**Which of the crystals that contain niobium has the required mean nearest-neighbour distance**

Target: a mean nearest-neighbour distance of 2.16 Å, within 0.03 Å, among 12 crystals that contain niobium. Candidates were calculated one by one with PBEsol in VASP. Each candidate's mean atomic mass, already known, is given below.

```
candidate       structure  mean atomic mass (u)
YNb                  R-3m                 90.91
Ta3Nb2P5               Cm                 88.35
NbCd                 Pmma                102.66
TiNbAl3Co3           R-3m                 49.81
ZrHf3NbC3N2          Imm2                 78.36
LaNbPb2O6            Pmm2                 74.22
HfNbB2               R-3m                 73.25
NbCoSn       half-Heusler                 90.18
TaNbP4                 Cm                 66.29
TiNb2CN2            P-3m1                 45.62
YTi2NbO8              I-4                 33.79
Hf2NbO6             P-3m1                 60.65
```

Among earlier results for crystals that contain niobium, those with a higher mean atomic mass mostly have a larger mean nearest-neighbour distance, which guides the choice here.

The first candidate is Ta3Nb2P5, with a mean nearest-neighbour distance of 2.52 Å. That is too high, so next is a crystal with a lower mean atomic mass: TaNbP4, at 66.29 u. It gives 2.45 Å. The result is above the target, so we moved to TiNbAl3Co3, whose mean atomic mass is lower at 49.81 u. It gives 2.62 Å. TiNbAl3Co3 does not follow the rule of thumb: its result lies further from the target, so the mean atomic mass alone is not enough. We continued. To bring the value down, the search moves to a lower mean atomic mass and takes YTi2NbO8 (33.79 u), which gives 1.89 Å. Linearly, the target should lie at a mean atomic mass of about 39.72 u. The nearest remaining crystal is TiNb2CN2 (45.62 u), which gives 2.15 Å. This is the crystal sought, so the search ends here.